Screening crystals with the half-Heusler structure by elastic constant C44

Goal: an elastic constant C44 of 78 GPa, within 3 GPa, among 15 crystals with the half-Heusler structure. The elastic constant C44 comes from PET-OMAD-S calculations in UPET, one candidate at a time.

For each candidate, the table below lists the formation energy from earlier calculations.

```
candidate  formation energy (eV/atom)
LiMgP                           -0.77
LuHgSn                          -0.38
HfPtSi                          -1.05
AlCuIr                           0.03
TiPtSi                          -0.98
MgPtSb                          -0.69
ZrPtSi                          -1.06
MgAgAs                          -0.22
YAuPb                           -0.73
RuWSi                           -0.11
TiPtGe                          -0.90
LuZnSn                          -0.40
YPtAs                           -1.13
LiMgN                           -0.72
AlCuRu                           0.24
```

Among crystals with the half-Heusler structure, the formation energy and the elastic constant C44 have mostly moved in opposite directions in earlier results: where the formation energy is higher, the elastic constant C44 is usually lower. The search uses this as a guide. TiPtSi is calculated first and gives 87 GPa. That is too high, so the next candidate should have a higher formation energy: LiMgP, with -0.77 eV/atom. It gives 41 GPa. A linear estimate from the last two results gives a formation energy of about -0.94 eV/atom. The closest remaining candidate is TiPtGe (-0.90 eV/atom). Its result is 78 GPa. The search is complete after three runs, since this crystal is the one that was looked for.